### Determination of the biaxial strain in the (0001) plane at which K2TeO3 (P-3) attains a target minimum direct gap

It was to be determined at which biaxial strain in the (0001) plane the minimum direct gap of K2TeO3 (P-3) comes to 3.56 eV within 0.01 eV. Calculations were performed with CP2K 2026.2 at the PBEsol level. Only the settings -4.5, -3, -1.5 and 0 % can be used for the runs.

The first run, at 0 %, gave 3.62 eV. A value above the target was obtained in the first run, which used a setting at one end of the range. The search is therefore continued on the one remaining side, with -3 %. The result is 3.56 eV. The tolerance is met, and the search is concluded with two runs in total.